At what biaxial strain in the (001) plane does the density of ZrNb3Si2Ge2 (Pmm2) reach 7.225 g/cm³, within 0.009 g/cm³? Calculations with PBEsol in VASP were used to find out. Bear in mind that we can only look at -1.6, -0.8, 0, +0.8 and +1.6 %, since those are the settings for which runs can be done here.

The search begins at 0 %, which gives 7.175 g/cm³.

The value so far is too low. Since stretching a crystal usually lowers its density, the next setting to try is -0.8 %, which gives 7.222 g/cm³. That is close enough to the target of 7.225 g/cm³, and the search ends.